Among 13 elemental crystals, one with an elastic constant C12 of 38.0 GPa (tolerance 8.0 GPa) is wanted. Candidates are calculated singly with optB88-vdW in SIESTA.

The table lists the volume per atom of each candidate, taken from earlier calculations.

| candidate | volume per atom (Å³) |
|---|---|
| Li (bcc) | 19.8 |
| Ir (fcc) | 14.7 |
| Al (fcc) | 16.9 |
| Te (P3_121) | 34.3 |
| Pt (fcc) | 15.8 |
| Na (bcc) | 35.6 |
| Mg (fcc) | 22.8 |
| Ni (fcc) | 10.8 |
| Au (bcc) | 17.9 |
| Ru (fcc) | 14.0 |
| Pm (fcc) | 33.1 |
| Li (fcc) | 19.7 |
| C (diamond) | 5.9 |

Earlier results for elemental crystals show that those with a larger volume per atom mostly have a lower elastic constant C12. This guides the choice of the next candidate.

We start with Al. Its elastic constant C12 comes out as 51.2 GPa. Since the value is too high, we choose Au, whose volume per atom is larger at 17.9 Å³. The result is 163.4 GPa. Au goes against the rule of thumb: its result is further from the target, so other factors besides the volume per atom matter. Since the value is too high, we choose Te, whose volume per atom is larger at 34.3 Å³. The result is 16.8 GPa. Joining the last two results by a straight line gives a volume per atom of about 31.9 Å³. Pm, with 33.1 Å³, is nearest among those left and yields 34.7 GPa. This crystal meets the target of 38.0 GPa within tolerance, so the search stops.